Goal: find, among 14 crystals of space group Pm, a crystal whose Young's modulus is 74 GPa give or take 8 GPa. Method: PET-OMat-S, code: UPET 0.3.1, one crystal per run. The table below lists the volume per atom of each candidate, taken from earlier calculations.

| candidate | volume per atom (Å³) |
|---|---|
| Ni2IrMoSi4 | 13.4 |
| CoPtIr2Si4 | 14.1 |
| NbCo4Ni3Si4 | 11.6 |
| Nb2Mo2SeS5 | 17.8 |
| CoPd3Pt4Si8 | 14.8 |
| ZrCu2PbTe4 | 28.0 |
| Al2Ga2PN3 | 13.3 |
| Ta2WMoP4 | 15.5 |
| Ta2CrMoP4 | 15.0 |
| Co3PtSi3Ge | 13.1 |
| CoAgPdSn | 16.4 |
| B4PN3 | 7.3 |
| Cu3Au3Sn2 | 17.4 |
| Mg4Cd4Te5Se3 | 32.6 |

Earlier results tell us that for crystals of space group Pm, the Young's modulus is mostly lower when the volume per atom is larger. That guides the choice here.

First up is Mg4Cd4Te5Se3, with a result of 36 GPa.

That is too low, so next we take a crystal with a smaller volume per atom: ZrCu2PbTe4, whose volume per atom is 28.0 Å³. It gives 53 GPa.

To bring the value up we choose a smaller volume per atom: Cu3Au3Sn2 has 17.4 Å³ and gives 40 GPa.

With Cu3Au3Sn2 we went further from the target instead of closer. The volume per atom clearly does not decide everything, but we continue. Since we fell short, we look for a smaller volume per atom. Ta2WMoP4, at 15.5 Å³, gives 228 GPa.

To bring the value down we choose a larger volume per atom: CoAgPdSn has 16.4 Å³ and gives 69 GPa.

That is within the tolerance, so this is the crystal we were looking for.